# Finding a crystal with a chosen volume per atom among crystals that contain titanium

This part records a search among 12 crystals that contain titanium for a volume per atom of 10.404 Å³, within 0.500 Å³. Each candidate was calculated on its own with PBEsol+U in SIESTA. Each candidate is listed below with its mean atomic mass, known in advance.

```
candidate            mean atomic mass (u)
LaTi2AgO6 (P4/mmm)                   43.9
ZrTiPb2O6 (Imm2)                     64.9
BaTiAl2O6 (I-42m)                    33.5
Zr2HfTiS8 (P-4m2)                    55.4
Zr2HfTiO8 (C222)                     44.7
Zr2HfTiSe8 (P-4m2)                   86.7
Zr2HfTiSe8 (I-42m)                   86.7
ZrHfTi2O8 (C222)                     41.1
Sr2TiSnO6 (I4/m)                     43.8
TiSiO4 (P2_1/c)                      23.3
Ti2MnNiO6 (R3)                       30.5
Ba2SrHf2TiO9 (Cmmm)                  60.7
```

Among crystals that contain titanium, the earlier calculations mostly pair a higher mean atomic mass with a larger volume per atom. I applied this rule only to crystals that contain titanium when choosing the next candidate. I calculated TiSiO4 first. The result was 9.159 Å³. The value lies below the target, so I went on to Ti2MnNiO6, whose mean atomic mass is higher (30.5 u). It gave 10.496 Å³. This crystal is the one I was looking for, so the search ends here.